**A target minimum direct gap among films that contain sulfur**

The question is which of 10 films that contain sulfur has a minimum direct gap of 1.172 eV. A tolerance of 0.050 eV is allowed. Each candidate is calculated one at a time with PBEsol in GPAW.

The table gives the mean nearest-neighbour distance for each candidate. These values come from earlier calculations.

```
candidate	crystal structure	film	mean nearest-neighbour distance (Å)
LiAlS2(11-20)	P3m1	5.6 Å	2.274
Rb2K3Bi5S10(11-20)	–	10 Å, Rb at the surface	2.808
AgBi2S3Cl(010)	P2_1/m	4.0 Å	2.467
InCuSeS(11-20)	P3m1	6.0 Å	2.373
ZnCd2Te2S(11-20)	P3m1	8.6 Å	2.539
ZnHgS2(11-20)	R3m	5.9 Å	2.322
Pb6SeS5(10-10)	P-3m1	3.6 Å	2.629
CuBS2(110)	I-42d	3.5 Å	1.917
BaS2(001)	Cmcm	9.0 Å	2.456
In2S3(0001)	R-3c	11.7 Å	2.556
```

Among films that contain sulfur, a larger mean nearest-neighbour distance mostly goes with a smaller minimum direct gap. Earlier results show this. We use it to pick the next candidate. We start with CuBS2(110). The result is 2.122 eV. The result lies above the target. So we move to a larger mean nearest-neighbour distance. LiAlS2(11-20), with 2.274 Å, gives 2.907 eV. LiAlS2(11-20) breaks the rule of thumb. Its result moved away from the target. The mean nearest-neighbour distance does not settle the matter alone. We keep searching. To lower the result, a candidate with a larger mean nearest-neighbour distance is selected: Rb2K3Bi5S10(11-20) (2.808 Å), giving 1.192 eV. This crystal fits. The search is complete after three runs.